**Finding the thickness of a film with (11-20) faces that gives AlGa2As3 (P3m1) the wanted ionisation energy**

We look for the thickness of a film with (11-20) faces that gives AlGa2As3 (P3m1) an ionisation energy of 5.17 eV, within 0.01 eV. Each run is an LDA calculation in SIESTA 5.4.2. Structure relaxation was a separate step. It used another method, PBE. Pick the setting from this list: 4.1, 6.1, 8.1 and 10.2 Å. Other values cannot be run.

At 4.1 Å, the first run gives 5.47 eV.

Our first run took an end setting. The value came out too high. So we can only move in one direction. We try 8.1 Å and get 5.21 eV.

Right direction, too small a step. We continue to 10.2 Å. The result is 5.17 eV.

This is close enough to 5.17 eV. We stop after three runs.